### Identifying a crystal with a specified minimum direct gap among crystals of space group C2/m

The aim of this search is to find which of 8 crystals of space group C2/m has a minimum direct gap of 3.1 eV, within 0.1 eV. The minimum direct gap is calculated for one candidate at a time with PBE+D4 in CP2K 2026.2.

The candidates and their formation energies, as known from earlier calculations, are summarised below.

\begin{tabular}{lr}
\hline
candidate & formation energy (eV/atom) \\
\hline
LiBiCl4 & -1.367 \\
LiPH2O2 & -1.386 \\
AuBiCl4 & -0.661 \\
CuBiCl4 & -0.790 \\
Sb2S3 & -0.320 \\
AgPH2O2 & -0.743 \\
AgBiCl4 & -0.890 \\
CuPH2O2 & -0.701 \\
\hline
\end{tabular}

For crystals of space group C2/m, a higher formation energy has mostly been accompanied by a smaller minimum direct gap in earlier results. This relation is used to direct the search.

1. The first candidate is AuBiCl4, whose minimum direct gap comes out as 1.1 eV.
2. Because the result is too low, a candidate with a lower formation energy followed, namely AgBiCl4 with -0.890 eV/atom. The calculated value is 1.7 eV.
3. The result lies below the target. Accordingly, LiBiCl4 was selected, whose formation energy of -1.367 eV/atom is lower. Its calculation yielded 3.1 eV.

As this agrees with the target of 3.1 eV, the crystal in question is the one sought, found after three runs.